Among 8 crystals with the wurtzite structure, I want one whose longitudinal speed of sound is 2.902 km/s, within 0.100 km/s. I run r2SCAN+rVV10 in VASP, one candidate after another.

Each candidate with its known mean atomic mass:

```json
[
  {"candidate": "InN", "mean atomic mass (u)": 64.4},
  {"candidate": "InSb", "mean atomic mass (u)": 118.3},
  {"candidate": "InAs", "mean atomic mass (u)": 94.9},
  {"candidate": "InP", "mean atomic mass (u)": 72.9},
  {"candidate": "BP", "mean atomic mass (u)": 20.9},
  {"candidate": "HgSe", "mean atomic mass (u)": 139.8},
  {"candidate": "CdSe", "mean atomic mass (u)": 95.7},
  {"candidate": "HgTe", "mean atomic mass (u)": 164.1}
]
```

My choice follows earlier results for crystals with the wurtzite structure, in which the longitudinal speed of sound is mostly lower where the mean atomic mass is higher.

1. The first calculation, for BP, gives 11.668 km/s.
2. That is above the target. Next is HgTe, with a higher mean atomic mass of 164.1 u. Result: 2.756 km/s.
3. Too low a result was obtained, and the next candidate, HgSe, was picked for its lower mean atomic mass of 139.8 u. Its result is 2.943 km/s.

This crystal meets the target. Done after three runs.